The goal is a mean nearest-neighbour distance of 2.4779 Å for CaPd2P2 (I4/mmm), within 0.0010 Å. The setting varied is the biaxial strain in the (001) plane. Calculations use PBEsol in VASP. Only the settings 0, +1, +2 and +3 % are available for runs.

Run one uses 0 %. It yields 2.4681 Å.

The value so far is too low. Since stretching a crystal usually moves its atoms apart, the next setting is taken from the side this points to. That setting is +2 %. It gives 2.4861 Å.

A linear estimate from the last two runs puts the target near +1.1 %. The closest setting that can be used is +1 %. It gives 2.4773 Å.

The target of 2.4779 Å is reached within the tolerance. The search stops after three runs.